**Locating the strain along [001] under uniaxial stress at which Si3Ge2SnN8 (Pm) attains a given band gap**

A series of PBE calculations in VASP was undertaken to establish the strain along [001] under uniaxial stress at which the band gap of Si3Ge2SnN8 (Pm) lies within 0.01 eV of 2.25 eV. The runs are restricted to -2, -1, 0, +1 and +2 %, and no other settings are available.

The initial run was made at 0 % and produced 2.39 eV. This value is too high, and a single run does not show in which direction to proceed. A second run was therefore made at -1 %, giving 2.44 eV. A straight line through the last two runs reaches the target at about +2.8 %. The nearest available setting is +2 %, which gave 2.25 eV. The search is therefore complete, having required three runs in total.